Pressure as a control on the lattice parameter a of PbS (rock salt)

The study seeks the pressure at which PbS (rock salt) has a lattice parameter a of 5.81 Å, within 0.01 Å. We run PET-OMAD-S in UPET to find it. Runs are available at 0, 1, 2, 3 and 4 GPa and at no other setting.

We start at 0 GPa and obtain 5.90 Å. The value so far is too high. Since pressure usually shortens the lattice parameters, the search moves to 2 GPa, which gives 5.84 Å. Drawing a straight line through the last two results places the target near 3.0 GPa. We take 3 GPa, the nearest setting we can use, and obtain 5.81 Å. The result lies within the tolerance, which ends the search after three runs.